The question here is which biaxial strain in the (001) plane gives NbVO5 (Cm) an effective electron mass of 1.67 mₑ, within 0.02 mₑ. It is answered by a series of r2SCAN calculations in the unnamed code. Calculations are available only at the settings -3.6, -2.4, -1.2 and 0 %.

Starting at 0 %, the calculation produces 1.56 mₑ. The result of the first run, made at an end of the range, is too low. Only settings on one side are left, and -2.4 % comes next, giving 1.83 mₑ. A straight line fitted to the previous two runs crosses the target at about -1.0 %. The next calculation uses the closest available setting, -1.2 %, and yields 1.68 mₑ. This meets the target of 1.67 mₑ within the tolerance, and the search concludes after three runs.